We want the biaxial strain in the (0001) plane at which Rb2PtC2 (P-3m1) has a volume per atom of 25.725 Å³. A tolerance of 0.100 Å³ is allowed. The runs use PBEsol in VASP. Only -1.5, 0, +1.5 and +3 % can be used as settings.

At +3 %, the first run gives 27.251 Å³.

We try 0 % next, because the value is too high and stretching a crystal usually gives it more volume. The run gives 25.729 Å³.

This is within the tolerance. The search ends after two runs.